## Search over pressure for a chosen volume per atom in Nb2Se5 (I4/mmm)

Aim: find the pressure at which Nb2Se5 (I4/mmm) has a volume per atom of 34.397 Å³, within 0.700 Å³. Calculations with PBEsol in VASP 6.6.1. Only the following settings are open for runs: 0, 2, 4 and 6 GPa.

Starting at 0 GPa, the result is 38.985 Å³.

With the value too high, 4 GPa is taken next, since pressure lowers the volume per atom. Obtained: 34.312 Å³.

The target was 34.397 Å³, and this result is within tolerance. Done.

By interpolation between the runs, the exact value 34.397 Å³ corresponds to about 3.93 GPa.